Using PBEsol+D3(BJ) in SIESTA, we look through 12 crystals of space group P3m1 one by one for a volume per atom of 19.65 Å³, within 0.50 Å³.

The following table lists the candidates together with their mean atomic mass, known beforehand.

```
candidate,mean atomic mass (u)
BaAlSiH,48
Al4Se3S,47
GaInAs2,84
Zn3Hg3Te5S,122
Ga4TeSeS2,69
GaInSb2,107
AlBSbP,48
Zn3HgTe2Se2,101
GeSiC2,31
AlIn5As6,88
Ga2AsP,61
Ga3P2N,48
```

Earlier results for crystals of space group P3m1 show that those with a higher mean atomic mass mostly have a larger volume per atom, which guides the choice.

The search begins with GeSiC2, giving 11.09 Å³. The value falls short of the target, which points to a higher mean atomic mass. The next candidate is Ga4TeSeS2, with 69 u, giving 23.12 Å³. The last two results, taken on a straight line, reach the target at a mean atomic mass of approximately 58 u. The candidate closest to this value is Ga2AsP (61 u), for which the result is 21.13 Å³. The result is too high. Choosing a lower mean atomic mass, we take BaAlSiH, whose mean atomic mass is 48 u, and get 19.63 Å³. That makes this the crystal we were after, and the search is complete.